## Determination of the thickness of a film with (0001) faces that sets the mean nearest-neighbour distance of Ga2O3 (R-3c)

For Ga2O3 (R-3c), the thickness of a film with (0001) faces is varied until the mean nearest-neighbour distance equals 1.879 Å within 0.001 Å. Each run uses PBEsol in VASP 6.6.1. The settings at which a run can be performed are 6.7, 9, 11.2 and 13.4 Å, and no intermediate values are available.

Starting point: 11.2 Å, with a result of 1.888 Å. Since the value is too high and its dependence on the setting is not yet known, a second run is made at 9 Å. It gives 1.879 Å. This meets the target of 1.879 Å within the tolerance, and the search is complete after two runs.